# Which biaxial strain in the (0001) plane gives Ga5As2P3 (R3m) the wanted minimum direct gap

This search looks for the biaxial strain in the (0001) plane that gives Ga5As2P3 (R3m) a minimum direct gap of 0.567 eV, within 0.020 eV. Each run is a calculation with PBE in VASP. The calculations could be run only at -1.2, 0, +1.2 and +2.4 %.

We start at 0 %. The result is 0.848 eV.

The result lies above the target. A second run, at −1.2 %, is needed to find the direction. It yields 0.933 eV.

The change went the wrong way. The next run reverses course to +1.2 %. It returns 0.740 eV.

By a linear estimate, the target lies near +3.4 %. The next run uses the closest setting, +2.4 %. It returns 0.557 eV.

That is within the tolerance, so the search ends here.